## Finding the pressure at which Pt3Sn (Cu3Au type) reaches a target density

The density of Pt3Sn (Cu3Au type) should come to 17.675 g/cm³, within 0.030 g/cm³. Calculations in CP2K with PBE show at which pressure this happens. Runs are possible only at 0, 2.5, 5 and 7.5 GPa.

At 0 GPa, the first result is 17.263 g/cm³.

The value so far is too low. Since pressure raises the density, the next run uses 5 GPa. It gives 17.684 g/cm³.

The result is close enough to the target of 17.675 g/cm³. The search stops here.